Finding the strain along [001] under uniaxial stress that gives NiPd3Pt2Ge3 (Pm) a chosen mean nearest-neighbour distance

My aim was to find the strain along [001] under uniaxial stress for which the mean nearest-neighbour distance of NiPd3Pt2Ge3 (Pm) comes to 2.4683 Å with an accuracy of 0.0006 Å. I did this with MACE-MPA-0 in MACE 0.3.16. Only -0.75, 0, +0.75 and +1.5 % could be used as settings in my runs.

I began with a run at 0 %, which gave 2.4650 Å. Because stretching a crystal usually moves its atoms apart, and my value was too low, I tried +1.5 % next and obtained 2.4726 Å.

I drew a straight line through my last two results, which crosses the target near +0.65 %. The nearest setting available was +0.75 %, giving 2.4687 Å. Since this lies within the tolerance, I took it as the final result and stopped.